With AM05 in VASP, the effective electron mass of 13 crystals that contain aluminium is calculated in turn to find one within 0.03 mₑ of 0.48 mₑ. The crystal structures come from an earlier relaxation with PBEsol. Earlier calculations supply the following values of minimum direct gap:

| candidate | structure | minimum direct gap (eV) |
|---|---|---|
| Al2GaN3 | P6_3mc | 3.2 |
| LaYAl2O6 | R32 | 4.6 |
| AlBiO3 | R3c | 3.0 |
| ScAl2N3 | P6_3mc | 3.2 |
| Al2InN3 | P6_3mc | 1.3 |
| ScAlGa4In2Se12 | P1 | 0.9 |
| YAlO3 | R-3c | 5.1 |
| AlInCu2O4 | C2/m | 1.2 |
| ScZnAlO4 | R3m | 2.6 |
| AlInO3 | R3c | 2.5 |
| AlGa2BN4 | Cm | 2.9 |
| Al2BN3 | P6_3mc | 4.6 |
| AlInB2P4 | Amm2 | 0.3 |

Earlier results for crystals that contain aluminium show that those with a larger minimum direct gap mostly have a larger effective electron mass. This guides the choice.

The first result, for AlGa2BN4, is 0.33 mₑ.

The value is too low, so Al2GaN3 is tried next for its larger minimum direct gap of 3.2 eV. It gives 0.26 mₑ.

Al2GaN3 does not follow the rule of thumb: its result is further from the target. Other factors besides the minimum direct gap play a part, and the search continues. As the result is below the target, the next candidate should have a larger minimum direct gap. Al2BN3, at 4.6 eV, comes out at 0.50 mₑ.

That meets the target of 0.48 mₑ, and the search stops after three runs.